A target shortest interatomic distance among crystals that contain rhodium

We want a crystal with a shortest interatomic distance of 2.66 Å, to within 0.05 Å, from a list of 15 crystals that contain rhodium. The calculations, with PBEsol in the unnamed code, go one candidate at a time. Each candidate comes with a known mean atomic mass, as listed here.

| candidate | mean atomic mass (u) |
|---|---|
| BeRh (CsCl type) | 56 |
| MgRh (CsCl type) | 64 |
| RhB (NiAs type) | 57 |
| Rh2Si (Pnma) | 78 |
| RhSi (Pnma) | 65 |
| AgRhS2O8 (C2/m) | 34 |
| Sn2Rh3S2 (R-3m) | 87 |
| BiRh (NiAs type) | 156 |
| ZnRh (CsCl type) | 84 |
| RhSi (P2_13) | 65 |
| RhGe (Pnma) | 88 |
| NaRhS2O8 (C2/m) | 27 |
| MoRh (Pmma) | 99 |
| InRh (CsCl type) | 109 |
| RhGe (P2_13) | 88 |

In earlier results for crystals that contain rhodium, the mean atomic mass and the shortest interatomic distance have mostly risen together, so that a higher mean atomic mass meant a larger shortest interatomic distance. The search follows this trend.

First in line is BeRh, with a result of 2.38 Å.

Since the value falls short, the search moves to Rh2Si, whose mean atomic mass of 78 u is higher. It gives 2.40 Å.

To bring the value up toward the target, we take MoRh, with a higher mean atomic mass of 99 u. Its result is 2.69 Å.

That result lies within the tolerance, which makes this crystal the one being sought. The search ends after three runs.